What biaxial strain in the (10-10) plane brings the static permittivity of Na2HCl (R-3m) to a target value

At what biaxial strain in the (10-10) plane does Na2HCl (R-3m) get a static permittivity of 10.42, within 0.05? Calculations with PBE in VASP answer that. The available runs are at -1, -0.5, 0, +0.5 and +1 %, and computing at any other setting was not possible.

Starting at 0 %, the result is 10.13. That is too low, and one run doesn't show which way to go, so the second run is at -1 %. It gives 9.84. A straight line through the last two runs reaches the target at about +1.00 %. The nearest available setting is +1 %, which gives 10.90. With the target bracketed by 0 % and +1 %, a run at +0.5 % follows, giving 10.45. With that, the target is met within tolerance and no further runs are needed. Exactly 10.42 would fall at about +0.453 %, interpolated between the runs.

All runs in one place, in the order they were done:

<table>
<tr><th>strain (%)</th><th>static relative permittivity</th></tr>
<tr><td>0</td><td>10.13</td></tr>
<tr><td>-1</td><td>9.84</td></tr>
<tr><td>1</td><td>10.90</td></tr>
<tr><td>0.5</td><td>10.45</td></tr>
</table>